For TiNbAl2Ru4 (P4/mmm), the question is what biaxial strain in the (001) plane gives an in-plane stress of -8.787 GPa, within 0.800 GPa. Runs at different settings were calculated in UPET with PET-OMAD-S. No settings other than -2, -1, +1 and +2 % can be used in the calculations.

Starting at -1 %, the calculated value is -4.267 GPa. At this stage the value is too high. Since more stretching needs more tensile stress, the search moved to -2 %, and the calculation there gave -8.818 GPa. This value is within the tolerance, so -2 % is the answer, with -8.818 GPa. In total, two runs were needed. Interpolation between the runs gives about -1.99 % as the setting for exactly -8.787 GPa.